Task: which of 11 crystals that contain bismuth has a band gap of 3.030 eV, within 0.100 eV? We calculate the band gap with HSE06 in the unnamed plane-wave code, one candidate at a time. The crystal structures were relaxed beforehand with another method, PBEsol.

The table below lists the known mean atomic mass of each candidate.

| candidate | mean atomic mass (u) |
|---|---|
| In2Ag3BiO6 (C2/m) | 71.5 |
| La2TiBiO6 (R3) | 63.1 |
| LuBi2ClO4 (P4/mmm) | 86.5 |
| RuBiO3 (R3c) | 71.6 |
| Al2FeBiO6 (R3) | 41.5 |
| CaLiBi (P4/nmm) | 85.3 |
| BiVO4 (P4/nbm) | 54.0 |
| Gd2BiN (P4/nmm) | 134.4 |
| K2ZnCdBi2 (P-6m2) | 112.3 |
| Sr2TaBiO6 (Pmm2) | 66.1 |
| FeRuBi2O6 (P4/mmm) | 67.1 |

We use a trend from earlier results. In crystals that contain bismuth, a higher mean atomic mass usually comes with a smaller band gap.

The search begins with LuBi2ClO4, which gives 2.450 eV. The value is below the target. So the next crystal should have a lower mean atomic mass. In2Ag3BiO6 has 71.5 u, and it gives 2.985 eV. So this crystal is the one we wanted. We stop.